### Tuning the lattice parameter a of WS3 (P-42_1m) by varying the pressure

Using GPAW with PBE+D3(BJ), we search for the pressure at which the lattice parameter a of WS3 (P-42_1m) equals 11.311 Å within 0.030 Å. Calculations can only be run at the following settings: 0, 0.5, 1 and 2 GPa.

A first run at 1 GPa yields 10.972 Å.

At this stage the value is too low. We know that pressure usually shortens the lattice parameters, so we move to 0.5 GPa and obtain 11.116 Å.

A straight line through the last two runs reaches the target at about -0.18 GPa. The nearest available setting is 0 GPa, which gives 11.318 Å.

As this falls within the tolerance, we stop the search, having made three runs in total.

All of the runs mentioned in this section are set out in the table below, in order of when they were carried out.

```
pressure (GPa)	a (Å)
1	10.972
0.5	11.116
0	11.318
```